**Crystals of space group I-42m that contain sulfur with a desired density**

Which of 10 crystals of space group I-42m that contain sulfur has a density of 3.809 g/cm³, within 0.070 g/cm³? We calculate the density one candidate at a time with r2SCAN+D3(BJ) in VASP.

Known values of mean atomic mass for all candidates are given below.

```
candidate,mean atomic mass (u)
Si3GeS8,34.45
CsAg2PS4,63.48
SiGe3S8,41.87
Cu2WS4,62.74
LiAg2PS4,47.74
NaAg2PS4,49.74
KAg2PS4,51.76
RbAg2PS4,57.55
ZnGa2S4,47.58
Hg4Te3S,152.15
```

Earlier results show that crystals of space group I-42m that contain sulfur with a higher mean atomic mass mostly have a higher density. The selection follows this trend.

For CsAg2PS4, the first candidate, the density is 4.425 g/cm³. This is too high, so a crystal with a lower mean atomic mass follows: LiAg2PS4 (47.74 u), giving 3.830 g/cm³. With this result, the crystal matching 3.809 g/cm³ is found.